# Finding a crystal with a wanted density of states near the Fermi level among crystals that contain titanium

We searched 13 crystals that contain titanium for a density of states near the Fermi level of 0.592 states/eV per atom within 0.040 states/eV per atom, calculating one candidate at a time with PBE in CP2K.

Each candidate's mean nearest-neighbour distance, from earlier calculations:

| candidate | mean nearest-neighbour distance (Å) |
|---|---|
| HfTiSi2 (P2_1/m) | 2.5373 |
| Ti4SiGe3 (Cm) | 2.5958 |
| La2TiMoN4 (P-6m2) | 2.2750 |
| TiTaAlRu (P4mm) | 2.7188 |
| TiAl (WC type) | 2.8600 |
| Ti2Ta2Si3Ge (Pm) | 2.6671 |
| TiAu (CsCl type) | 2.8342 |
| TiTaSi3Ge (C2) | 2.5780 |
| ZrTi2MoSi4 (Pmm2) | 2.5876 |
| TiVC2 (P4/mmm) | 2.1105 |
| TiTaSi4 (F222) | 2.5478 |
| Ti3VSi2Ge2 (Pmmm) | 2.5887 |
| TiNb2C (R-3m) | 2.3979 |

Following earlier results for crystals that contain titanium, in which a larger mean nearest-neighbour distance mostly came with a higher density of states near the Fermi level, the choice is made accordingly.

The first candidate is TiTaSi4, with a density of states near the Fermi level of 0.262 states/eV per atom. Below the target, hence Ti2Ta2Si3Ge next, whose mean nearest-neighbour distance of 2.6671 Å is larger. Result: 0.482 states/eV per atom. A linear estimate from the last two results points to a mean nearest-neighbour distance near 2.7268 Å, so we take TiTaAlRu (2.7188 Å), the nearest remaining, and get 1.132 states/eV per atom. The search ends without a match. The results so far and the search rule put the wanted mean nearest-neighbour distance between 2.6671 Å and 2.7188 Å, and no untried candidate falls in that range. The closest result was that of Ti2Ta2Si3Ge, at 0.482 states/eV per atom.